Finding the biaxial strain in the (11-20) plane that gives InN (wurtzite) a chosen in-plane stress

For InN (wurtzite), we searched for the biaxial strain in the (11-20) plane at which the in-plane stress equals -1.824 GPa to within 0.200 GPa, using PW91 as implemented in SIESTA 5.4.2. Only the settings -1, -0.5, +0.5 and +1 % are accessible in these calculations.

The first run, at +0.5 %, gives 0.940 GPa. Our value is too high. We know that more stretching needs more tensile stress, so the next setting to try is -1 %, and it yields -1.878 GPa. This is within the tolerance, so the search is complete. By interpolation between the runs, the exact value of -1.824 GPa corresponds to about -0.971 %.